Calculations with r2SCAN in VASP 6.6.1 were used to determine the strain along [100] under uniaxial stress at which MnCo7 (Cmm2) attains a density of states near the Fermi level of 0.890 states/eV per atom, within 0.008 states/eV per atom. The crystal structures used here had previously been relaxed with PBE. Within this study, runs can be made at 0, +1, +2 and +3 % and at no other setting.

A first calculation at +1 % results in 0.927 states/eV per atom. To establish a direction after this too-high value, we calculated at 0 %, obtaining 0.889 states/eV per atom. Since this result is within the tolerance, no further runs were needed. In total, the search took two runs.